# The share of P replaced by Si at which Nb3AsP2 (C2) reaches the wanted lattice parameter c

We looked for the share of P replaced by Si that brings the lattice parameter c of Nb3AsP2 (C2) to 7.576 Å, with a tolerance of 0.003 Å, using PBE in VASP 6.6.1. The runs were limited to 0, 8.33, 12.5 and 25 %, so no other settings were available to us.

The first run, at 12.5 %, gives 7.598 Å.

Since this is too high and we do not yet know which way the value changes, we also ran 0 %, which gives 7.555 Å.

Following a straight line through the two latest points, the target should be at roughly 6.1 %. At 8.33 %, the closest setting available, we get 7.577 Å.

We stopped here, since this result is within the tolerance. In total the search took three runs.